Aim: find the biaxial strain in the (001) plane at which CdSiP2 (I-42d) has a band gap of 2.041 eV, within 0.010 eV. Calculations with TASK in GPAW. The crystal structures were relaxed beforehand with HSE06. Runs can be set up at -1.5, -0.75, 0, +0.75 and +1.5 %. Intermediate settings are not possible.

Initial setting 0 %. Result: 2.112 eV. Above target. To find the direction, a second run at +0.75 %: 2.042 eV. The target was 2.041 eV, and this result is within tolerance. Done.